### The share of K replaced by Cs that gives K6ZnSe4 (P6_3mc) a chosen mean nearest-neighbour distance

This entry finds the share of K replaced by Cs at which the mean nearest-neighbour distance of K6ZnSe4 (P6_3mc) reaches 3.125 Å, within 0.009 Å. Calculations with PBE in VASP supply each value. Only the settings 0, 25, 50, 83.3 and 100 % are available for this search.

The initial setting is 100 %, and the result is 3.147 Å.

The first result, from a setting at the end of the range, lies above the target. The remaining settings all lie on one side, and the search picks 83.3 % from them. This run returns 3.101 Å.

No available setting meets the target of 3.125 Å. It lies between the results for the neighbouring settings 83.3 % and 100 %, neither of which comes close enough. The nearer one, 100 %, gives 3.147 Å, and linear interpolation places the target near 92 %.